Using VASP with PBE+D3(BJ), we calculate the elastic constant C11 of 14 crystals of space group P3m1 one by one until one comes to 240.53 GPa, within 2.00 GPa.

For each candidate, the volume per atom is known from earlier calculations and is shown below.

\begin{tabular}{lr}
\hline
candidate & volume per atom (Å³) \\
\hline
Ga4Te2SeS & 26.434 \\
HfTiSe3S & 21.774 \\
In4Se3S & 28.608 \\
HfSn3Se6S2 & 24.587 \\
Sc2Te2ICl & 29.554 \\
In4TeSeS2 & 29.062 \\
Al4Se3S & 23.686 \\
GaTlSeS & 26.026 \\
Ga4Se3S & 23.692 \\
Ga3InTe4 & 31.071 \\
HfSnSe3S & 24.143 \\
Ga2TeSe & 27.064 \\
W2SeS3 & 17.987 \\
Sn2TeSeS2 & 25.093 \\
\hline
\end{tabular}

For crystals of space group P3m1, earlier results link a larger volume per atom to a lower elastic constant C11 in most cases. Candidates are picked with this in mind. First, HfTiSe3S: the result is 115.77 GPa. The result falls short of the target. We move to a smaller volume per atom and take W2SeS3 (17.987 Å³), which yields 240.26 GPa. This is within the tolerance, so this crystal is the one sought.